From 12 crystals that contain tin, a crystal with a band gap of 2.41 eV, within 0.20 eV, was sought. Each candidate was calculated individually with HSE06@PBE in GPAW 26.7.0. The geometries used here were taken from earlier relaxations with PBE. The mean atomic mass was already known for every candidate and is listed below.

```
candidate	structure	mean atomic mass (u)
GeSnC2	P3m1	54
GeSnC14	P-42m	22
Hf3SnO8	I-42m	65
Si2GeSnO8	P1	31
SnSeS	I2_12_12_1	77
Sr2HgSn	I4/mmm	124
Si2GeSn	P-4m2	62
Si7Ge8Sn	Cm	56
Si3SnO8	P2/m	28
SnSe2	I-42d	92
SnO2	Pna2_1	50
Rb2SnI6	Fm-3m	117
```

Among crystals that contain tin, earlier results showed that the band gap was mostly smaller where the mean atomic mass was higher, and candidates were chosen accordingly. The search began with SnSe2, which gave 2.08 eV. The next candidate, SnSeS, was chosen for its lower mean atomic mass of 77 u, because the previous value was too low. It gave 2.42 eV. This crystal met the requirement, and the search ended after two runs.